Sought here is a crystal among 10 crystals of space group R3c with a band gap of 3.24 eV, within 0.10 eV. Values come from SCAN in GPAW, one candidate at a time. Relaxation of the structures had been done with PBEsol ahead of these runs. The table below lists the mean atomic mass of each candidate, which is already known.

| candidate | mean atomic mass (u) |
|---|---|
| LiBiO3 | 52.8 |
| NaTaO3 | 50.4 |
| GaInO3 | 46.5 |
| LiNbO3 | 29.6 |
| LiTaO3 | 47.2 |
| ScGaO3 | 32.5 |
| AlGaS3 | 38.6 |
| SiPbS3 | 66.3 |
| AlGaO3 | 28.9 |
| GaInS3 | 56.1 |

Among crystals of space group R3c, earlier results show that a higher mean atomic mass mostly goes with a smaller band gap, and the choice follows this.

For LiTaO3, the first candidate, the band gap is 4.20 eV. Above target, so the search moves to a higher mean atomic mass: GaInS3 at 56.1 u gives 0.80 eV. Drawing a straight line through the last two points suggests a mean atomic mass of roughly 49.7 u, so NaTaO3 (50.4 u) is next. It gives 3.18 eV. This crystal is the one sought, matching 3.24 eV. The search ends after three runs.